For Si3Ge7 (R3m), the biaxial strain in the (10-10) plane is varied until the density reaches 4.46 g/cm³ within 0.01 g/cm³. Each run is a Tersoff calculation in LAMMPS. Results are available for -1.6, -0.8, 0, +0.8 and +1.6 %, and nowhere in between.

A first calculation at 0 % yields 4.51 g/cm³. It is known that stretching a crystal usually lowers its density. With the current value too high, the next setting is +0.8 %, and it gives 4.46 g/cm³. With the target of 4.46 g/cm³ met within the tolerance, the search ends.